# Finding the thickness of a film with (001) faces that gives MgS (rock salt) the wanted mean nearest-neighbour distance

To find the thickness of a film with (001) faces that gives MgS (rock salt) a mean nearest-neighbour distance of 2.542 Å (within 0.001 Å), I ran VASP 6.6.1 with PBEsol at several settings. We can only run it at 7.8, 10.4, 12.9 and 15.5 Å.

The starting point was 12.9 Å, which gave 2.551 Å. That is too high. One run doesn't tell which way to go, so I ran a second one at 15.5 Å. It gave 2.556 Å. That step made it worse. I tried 7.8 Å on the opposite side. The result was 2.542 Å. This lies within the tolerance of the target. The search took three runs.